We search 12 crystals that contain gallium for a Young's modulus of 58 GPa, within 10 GPa, calculating one candidate after another with PET-OMAD-S in UPET 0.3.1. Here is the formation energy of each candidate, as found in earlier calculations.

| candidate | structure | formation energy (eV/atom) |
|---|---|---|
| AlGaInSb3 | P3m1 | -0.087 |
| AlGa4InN6 | P3m1 | -0.611 |
| Ga6BiSb5 | P-4m2 | -0.092 |
| GaInSb2 | R-3m | 0.021 |
| Sc3Ga2N5 | C2/m | -1.293 |
| Ti2AlGa | Pmmm | -0.468 |
| GaB2N3 | Imm2 | -0.914 |
| Al2Ga3As3P2 | Cm | -0.394 |
| Zn3Ga3Pt4 | P2/m | -0.534 |
| GaAuTe2 | R-3m | -0.119 |
| Ga2PN | R3m | -0.253 |
| Al2GaIn3As6 | P3m1 | -0.269 |

In earlier results for crystals that contain gallium, the Young's modulus was mostly lower where the formation energy was higher. This tells us which candidate to try next.

First up is GaInSb2, which gives 45 GPa. Below the target, so a lower formation energy is next: AlGaInSb3 with -0.087 eV/atom. Result: 60 GPa. That is close enough to 58 GPa. This crystal is the answer, and the search took two runs.